Which pressure brings the volume per atom of ZnCdTe2 (R3m) to 32.18 Å³, within 0.08 Å³? PBE calculations in VASP are made at several settings to find out. The available settings are limited to 0, 0.5, 1 and 2 GPa.

The first run, at 2 GPa, gives 31.32 Å³. It is known that pressure lowers the volume per atom. The value so far being too low, 1 GPa was chosen next and gave 32.02 Å³. The change was in the right direction but too small. Going further, to 0.5 GPa, gives 32.40 Å³. The target of 32.18 Å³ falls between the results of the neighbouring settings 0.5 GPa and 1 GPa. No setting lies between them, and neither result is within the tolerance. 1 GPa gives the closest value, 32.02 Å³. Linear interpolation estimates the crossing at about 0.79 GPa.